# Finding the pressure that gives NaCl (rock salt) a chosen minimum direct gap

The goal is the pressure at which NaCl (rock salt) has a minimum direct gap of 5.695 eV, to within 0.030 eV. Each run uses PBEsol in VASP. Only 0, 2, 4 and 6 GPa are open to calculation.

The first setting tried is 0 GPa. It yields 5.020 eV. The value from the first run is too low. That run used an extreme setting, so every remaining setting lies on one side. We try 2 GPa next and get 5.277 eV. A linear estimate from the last two points gives about 5.3 GPa. We run the closest available setting, 6 GPa, and get 5.691 eV. This meets the target, 5.695 eV, within the tolerance. The search took three runs.

Below is every run so far, listed in order of execution.

| pressure (GPa) | minimum direct gap (eV) |
|---|---|
| 0 | 5.020 |
| 2 | 5.277 |
| 6 | 5.691 |